**The mean nearest-neighbour distance of Al2SbAs (C222) as a function of the strain along [100] under uniaxial stress**

For Al2SbAs (C222), we look for the strain along [100] under uniaxial stress that brings the mean nearest-neighbour distance to 2.545 Å, allowing a tolerance of 0.001 Å. Each run is a PBE calculation in CP2K. Calculations can be run only at the settings -4.5, -3, -1.5 and 0 %.

At -4.5 %, the first calculation yields 2.538 Å. The result is too low. Physics helps with the next choice here: stretching a crystal usually moves its atoms apart. Following this, we move to -3 %, which gives 2.541 Å. If we draw a straight line through the last two results, it meets the target near -1.0 %. We therefore run at -1.5 %, the closest available setting, and obtain 2.545 Å. This is within the tolerance, so the search ends here.

The following table gathers every run discussed so far, listed in the order in which they were performed.

```
strain (%)	mean nearest-neighbour distance (Å)
-4.5	2.538
-3	2.541
-1.5	2.545
```